Finding a crystal with a given band gap among crystals of space group C2/m

I wanted to find which of 12 crystals of space group C2/m has a band gap of 7.586 eV, within 0.200 eV, calculating the band gap for one candidate at a time with G0W0@PBE in VASP 6.6.1. I took the structures from an earlier relaxation at the PBEsol level.

I list the candidates with their mean atomic mass, which was available before the search.

```
candidate  mean atomic mass (u)
In2Si2O7                  36.16
Cs2SiSe3                  88.47
Si2GePbO8                 38.67
In2Ge2O7                  44.26
Hf3SiO8                   57.63
NaN3                      16.25
ZrSi2GeO8                 29.00
Sc3AlN4                   27.23
Sr2PtTeO6                 59.39
TiO2                      26.62
Sc2Si2O7                  23.46
Zr3SiO8                   35.81
```

For crystals of space group C2/m, earlier results show that a higher mean atomic mass mostly goes with a smaller band gap, and I choose the next candidate on that basis.

Starting candidate: In2Ge2O7, result 3.663 eV.

To bring the value up, I picked NaN3, with a lower mean atomic mass (16.25 u), and got 7.559 eV.

That matches the target of 7.586 eV within the tolerance, so this is the crystal I was after.